Using PBE+U in VASP, we calculate the volume per atom of 12 crystals of three elements one after the other until one of them comes within 0.5 Å³ of 11.8 Å³.

The mean atomic mass is known beforehand for all candidates and is given in the following table.

| candidate | structure | mean atomic mass (u) |
|---|---|---|
| SmCrO3 | Pnma | 50.1 |
| Mn2CdO5 | Cmcm | 37.8 |
| Rb2VO3 | Cmce | 45.0 |
| Mn3Al2O6 | Cm | 28.6 |
| GdTl4Ni | Cmcm | 172.2 |
| ZrSiO4 | P2 | 30.6 |
| Zn3CdO4 | P3m1 | 46.6 |
| BaGd2Se4 | Pnma | 109.7 |
| SrMn4O7 | C2/c | 34.9 |
| MnFe2O3 | Cmmm | 35.8 |
| Fe3BiF12 | Im-3m | 37.8 |
| EuZn2Sn2 | P4/nmm | 104.0 |

For crystals of three elements, earlier calculations show that the volume per atom is mostly larger where the mean atomic mass is higher. We made use of this trend when choosing candidates. Our first candidate, EuZn2Sn2, gives a volume per atom of 24.9 Å³. To bring the value down, we take Mn3Al2O6, which has a lower mean atomic mass (28.6 u). This gives 11.5 Å³. Since this crystal meets the target, we stop here.